# Search over strain along [0001] under uniaxial stress for the volume per atom of Ti3Al (P6_3/mmc)

Ti3Al (P6_3/mmc): the strain along [0001] under uniaxial stress that gives a volume per atom of 16.28 Å³ within 0.01 Å³ is sought. Each run uses WC in SIESTA. We can compute at -0.5, 0, +0.5 and +1 %, and at no setting in between.

The first calculation, at 0 %, returns 16.21 Å³. As stretching a crystal usually gives it more volume, a value that is too low calls for a step toward +0.5 %. That run gives 16.24 Å³. The last two runs put the target at about +1.17 % on a straight line. The closest setting, +1 %, gives 16.28 Å³. That meets the target of 16.28 Å³ within tolerance. Search closed after three runs.

Runs so far, in the order they were carried out:

```
strain (%)  volume per atom (Å³)
0                          16.21
0.5                        16.24
1                          16.28
```